### Biaxial strain in the (100) plane as a control parameter for the minimum direct gap of ZnCd2Te2Se (Imm2)

This section determines which biaxial strain in the (100) plane brings the minimum direct gap of ZnCd2Te2Se (Imm2) to 0.42 eV within 0.02 eV, using LDA in CP2K. Calculations are available only at 0, +1, +2 and +3 %.

The search starts at 0 %, where the result is 0.54 eV. A value that is too high at the extreme setting of the range leaves only one direction open. The search continued with +1 % and obtained 0.41 eV. The value falls within the tolerance, which ends the search after two runs.